A screen of crystals of space group Pm for a given bulk modulus

The question here is which of the 11 crystals of space group Pm comes to a bulk modulus of 128 GPa, to within 5 GPa. Calculations are done one candidate at a time, with PET-OMat-S in UPET 0.3.1.

Values of volume per atom from earlier calculations are listed for every candidate below.

\begin{tabular}{lr}
\hline
candidate & volume per atom (Å³) \\
\hline
Ga5InSbAs2P3 & 24.17 \\
Fe3Ni5PdPt3 & 12.83 \\
NiIr3Si2Ge2 & 14.82 \\
Mg3ZnTe2SeS & 28.45 \\
Mg2ZnCdSe4 & 26.81 \\
NiPd3SiGe3 & 15.52 \\
Ti3CoSi3Ge & 14.50 \\
AlGaSbAs & 26.87 \\
Al2Ga2SbN3 & 14.83 \\
GaIn5N6 & 15.33 \\
Pd2PtIrSi4 & 15.00 \\
\hline
\end{tabular}

For crystals of space group Pm, earlier results link a larger volume per atom to a lower bulk modulus in most cases, so candidates were chosen with this in mind.

1. A first calculation for Fe3Ni5PdPt3 returns 150 GPa.
2. Too high. Moving to a larger volume per atom, the search takes NiPd3SiGe3, at 15.52 Å³, which returns 128 GPa.

The search ends with this crystal, whose result is within the tolerance.